The question for this part of the work was at what biaxial strain in the (100) plane the minimum direct gap of SnO2 (rutile) comes to 1.04 eV, within 0.01 eV. We answered it with OFR2 calculations in VASP 6.6.1. Our runs are restricted to -0.75, 0, +0.75 and +1.5 %, which means any answer must come from among these points.

We began at -0.75 % and obtained 1.13 eV. Since the first result was too high and had come from a setting at the edge of the range, every remaining candidate lay on a single side of it. The search moved to 0 %, and this run gave 1.04 eV. Since this is within the tolerance, the search was complete.